### Crystals of space group Cm that contain sulfur: screening by volume per atom

Goal: find, among 11 crystals of space group Cm that contain sulfur, a crystal whose volume per atom is 25.669 Å³ within 0.300 Å³. Calculations use PBEsol in GPAW, one candidate at a time. For guidance, the table gives the known mean atomic mass of every candidate.

```
candidate    mean atomic mass (u)
Zn2Be2Te3S                   70.5
Sn4TeSe2S5                   76.7
NaLiY2S4                     42.0
Mg5HgTe5S                    82.7
Ge3Sn2Se2S3                  70.9
HfSnSe2S2                    86.5
Cd3HgTeS3                    95.2
CdPb4SeS4                   114.8
Zn4TeS3                      60.7
MgZn3S4                      43.6
Li2Ga2SeS3                   41.1
```

For crystals of space group Cm that contain sulfur, past results show a higher mean atomic mass usually together with a larger volume per atom. Candidates are picked accordingly. The search starts with Li2Ga2SeS3, whose volume per atom comes out at 20.626 Å³. The result lies below the target, so the search moves to a higher mean atomic mass. Sn4TeSe2S5, at 76.7 u, gives 24.988 Å³. A linear estimate from the last two results places the target near a mean atomic mass of 82.3 u. The closest remaining candidate is Mg5HgTe5S (82.7 u), which gives 31.425 Å³. Search closed without a result. The target was 25.669 Å³, and from the completed runs and the search rule the mean atomic mass needed falls between 76.7 u and 82.7 u. For the candidates still untried, every mean atomic mass lies outside that range. Sn4TeSe2S5's result of 24.988 Å³ came closest.